Aim: to find the biaxial strain in its plane at which the maximum zone-centre phonon frequency without LO shift of ZrSeS (single layer) reaches 312.77 cm⁻¹, within 1.00 cm⁻¹. Method: PET-OMat-S calculations in UPET. The available settings are limited to 0, +1, +2 and +3 %, and each run uses one of these.

At +3 % the first result is 289.09 cm⁻¹. Since the result at the extreme setting was already too low, the search continues on the one remaining side with +2 %, which gives 296.93 cm⁻¹.

Drawing a straight line through the two latest results puts the target near 0.0 %, so the next run is at 0 %. It gives 313.47 cm⁻¹. This is within the tolerance, and the search ends.